### Target volume per atom for Mg3ZnO4 (Pm-3m): search over the pressure

The aim is to find the pressure at which Mg3ZnO4 (Pm-3m) has a volume per atom of 9.15 Å³, to within 0.04 Å³. Calculations use r2SCAN in the unnamed plane-wave code. Runs are possible only at 0, 5, 10, 15 and 20 GPa.

First run: 0 GPa, giving 9.41 Å³. The value so far is too high. Since pressure lowers the volume per atom, the next setting is 10 GPa. It gives 8.94 Å³.

A linear estimate from the last two runs puts the target near 5.5 GPa. We run at 5 GPa, the closest setting, and get 9.16 Å³. That is close enough to 9.15 Å³. No further runs are needed.